## A crystal with a chosen effective electron mass among crystals that contain niobium

Using r2SCAN in GPAW 26.7.0, the effective electron mass was calculated for one candidate at a time, to find which of 11 crystals that contain niobium reaches 1.823 mₑ, within 0.080 mₑ.

Earlier calculations give the following values of minimum direct gap for the candidates.

```
candidate                  minimum direct gap (eV)
NbPb2BiO6 (Amm2)                             2.162
ScNbO4 (Cmmm)                                2.689
Na2TaNbS6 (R3)                               1.319
BaNaTiNbO6 (F-43m)                           2.076
Y2TaNbO8 (P2)                                4.277
Ta3NbO10 (Pmm2)                              2.928
AgNbO3 (cubic perovskite)                    1.955
Cs2TaNbO6 (Fm-3m)                            1.959
Na2TaNbO6 (Fm-3m)                            2.398
YNbO4 (Cmmm)                                 2.904
LuNbO4 (P2/c)                                4.071
```

Earlier results for crystals that contain niobium show that those with a larger minimum direct gap mostly have a larger effective electron mass. This guides the choice of the next candidate.

The search begins with NbPb2BiO6, which gives 0.587 mₑ. The result lies below the target. We therefore moved to a larger minimum direct gap and tried Ta3NbO10 (2.928 eV), which gives 0.606 mₑ. Since the value is too low, the next candidate should have a larger minimum direct gap. That is LuNbO4, at 4.071 eV, and it yields 2.309 mₑ. No match found. The guiding rule and the data gathered point to a minimum direct gap from 2.928 eV to 4.071 eV, and none of the remaining candidates has one in that interval. Closest so far: LuNbO4, with 2.309 mₑ.